The aim is an effective hole mass of 1.151 mₑ for RbBr (rock salt), with a tolerance of 0.020 mₑ. The required pressure is located by a series of PBE+SOC calculations in Quantum ESPRESSO 7.5. The settings considered here are restricted to 0, 1, 2, 3 and 4 GPa.

At 0 GPa, a value of 1.466 mₑ is obtained. The first calculation used the setting at one end of the range and gave a value above the target. The search was accordingly restricted to the remaining side, where 1 GPa yielded 1.318 mₑ. From a straight line through the two most recent results, the target is expected at about 2.1 GPa. The run is made at 2 GPa, the nearest available setting, and gives 1.219 mₑ. A linear estimate from the last two runs places the target near 2.7 GPa. The closest setting available is 3 GPa, and it yields 1.144 mₑ. The target is thus reached within the tolerance, and the search was completed after four runs.